**The biaxial strain in the (100) plane required for a chosen volume per atom in Ti2NbVO8 (Pmmm)**

At which biaxial strain in the (100) plane does the volume per atom of Ti2NbVO8 (Pmmm) come to 10.335 Å³, to within 0.030 Å³? We answer this question with PBEsol calculations in VASP. The admissible settings for a run are -2, -1, 0, +1 and +2 %. No other values can be treated.

At 0 %, the initial run gives 10.583 Å³. We know from physics that stretching a crystal usually gives it more volume. With the present value too high, the appropriate next setting is -2 %, and the calculation there gives 10.331 Å³. This lies within the tolerance of the target, and the search ends here after two runs. For reference, interpolation between the runs gives about -1.97 % as the setting for exactly 10.335 Å³.